The task is to determine the biaxial strain in the (100) plane that brings the band gap of GeSnS4 (I-4) to 3.088 eV ± 0.009 eV, by calculations with mBJ in VASP. Relaxation of the structures was done separately, with HSE06, before the present calculations. The accessible settings are limited to 0, +1.5, +3 and +4.5 %.

Starting at 0 %, the calculation returns 3.197 eV. A value too high at the extreme setting leaves settings on one side only. Of these, +3 % comes next. Its result is 3.088 eV. With the target at 3.088 eV, the result falls within the tolerance. The search therefore stops.